### Picking one of the crystals that contain bismuth by its effective electron mass

Which of 11 crystals that contain bismuth has an effective electron mass of 0.68 mₑ, within 0.02 mₑ? To find out, we calculate the effective electron mass for one candidate after another with mBJ in VASP 6.6.1. The crystal structures used here had been relaxed beforehand with PBE.

Below is the minimum direct gap of every candidate as obtained in earlier calculations.

```
candidate,structure,minimum direct gap (eV)
CsBiO2,R-3m,2.392
TaSn2BiO6,Pmm2,2.822
NaLi6BiO6,R-3m,2.812
RbBiO2,R-3m,2.634
KBiO2,R-3m,2.759
CsLi6BiO6,R-3m,2.570
KLi6BiO6,R-3m,2.749
B3BiO6,C2,5.420
RbLi6BiO6,R-3m,2.676
LiBiO3,C2/c,1.905
TaPb2BiO6,R-3,2.795
```

Earlier results for crystals that contain bismuth show that those with a larger minimum direct gap mostly have a larger effective electron mass, and this guides which candidate to try next.

For NaLi6BiO6, the first candidate, the calculation yields 0.72 mₑ. That is too high, so a crystal with a smaller minimum direct gap is next: RbLi6BiO6, whose minimum direct gap is 2.676 eV. It gives 0.64 mₑ. Below target. The next choice is KBiO2, with a larger minimum direct gap of 2.759 eV. Its result is 0.45 mₑ. The result for KBiO2 moved away from the target, against the rule of thumb, so the minimum direct gap is clearly not all that counts. The search continues. Because the result is too low, we choose TaPb2BiO6 next, whose minimum direct gap of 2.795 eV is larger. Its value is 0.69 mₑ. This is the crystal we were looking for, so the search ends here, after four runs.